Our task is to find, among 14 crystals that contain nitrogen, a crystal whose shear modulus is 43 GPa, within 5 GPa. We use PET-MAD-S 1.6 in UPET 0.3.1 and calculate one candidate after another. Before we start, it helps to look at the formation energy of each candidate. These values come from earlier calculations:

```
candidate          formation energy (eV/atom)
ZrHfVN3 (P3m1)                         -1.681
Al6GaAs6N (Cm)                         -0.593
Ta2NbN3 (P-62c)                        -1.297
RuMoN2 (R-3m)                           0.241
Zr2Hf2C3N (R-3m)                       -1.351
Y4Sc3InN8 (P2/m)                       -1.794
Al6SbAs3N2 (P3m1)                      -0.429
GaBiN2 (P4/mmm)                         0.669
Ca2AuN (R3m)                           -0.887
TaNb5N6 (C2/m)                         -1.169
AlGa3In2N6 (P31m)                      -0.614
In4P3N (P-43m)                         -0.213
Zr4W3N7 (C2/m)                         -1.041
HfTiN2 (P4/nmm)                        -1.941
```

Earlier results tell us something useful about crystals that contain nitrogen: when the formation energy is higher, the shear modulus is mostly lower. This guides which candidate we pick.

Our first candidate, Al6SbAs3N2, gives 30 GPa. That is too low, so next we try a crystal with a lower formation energy: AlGa3In2N6, whose formation energy is -0.614 eV/atom. It gives 90 GPa. A straight line through the last two results puts the target at a formation energy of about -0.469 eV/atom. Of the crystals left, Al6GaAs6N comes nearest, with -0.593 eV/atom, and it gives 44 GPa. So this is the crystal we were looking for, and the search stops here after three runs.